### Screening films with (11-20) faces by electron affinity

The task is to find which of 12 films with (11-20) faces has an electron affinity of 3.66 eV, within 0.04 eV. The electron affinity is calculated for one candidate at a time, with r2SCAN in GPAW. Before these calculations, the structures had been relaxed with PBEsol.

The band gap of every candidate is known from earlier calculations. It is listed below.

```
candidate         crystal structure                    film  band gap (eV)
AlGaSbP(11-20)                 P3m1                   6.1 Å          0.627
GaInSbP(11-20)                 P3m1                   6.3 Å          0.891
AlGa2As3(11-20)                   –  8 Å, As at the surface          1.359
RbBa2PCl2(11-20)              P-6m2                   8.9 Å          1.264
Al2GaSb3(11-20)                   –  9 Å, Sb at the surface          0.899
AlGaAsN(11-20)                 P3m1                   7.1 Å          0.828
Ga3AsP2(11-20)                 P3m1                   3.9 Å          2.056
GaInBP3(11-20)                 P3m1                   7.5 Å          1.105
Si2Ge5C(11-20)                 P3m1                   9.4 Å          0.434
CdHgTeSe(11-20)                P3m1                   4.5 Å          2.099
Ga2AsP(11-20)                   R3m                   7.8 Å          1.379
Al2GaAsP2(11-20)               P3m1                   3.9 Å          2.324
```

Earlier results for films with (11-20) faces show a trend. Those with a larger band gap mostly have a smaller electron affinity. This guides the choice. The rule applies only to films with (11-20) faces.

The search starts with AlGaAsN(11-20). The result is 4.35 eV.

Too high. The next pick is AlGa2As3(11-20), whose band gap is larger, at 1.359 eV. The result is 4.05 eV.

The last two results define a straight line. It reaches the target at a band gap of roughly 2.049 eV. Ga3AsP2(11-20), at 2.056 eV, is the nearest remaining crystal. It yields 3.66 eV.

It matches the target of 3.66 eV. The search stops after three runs.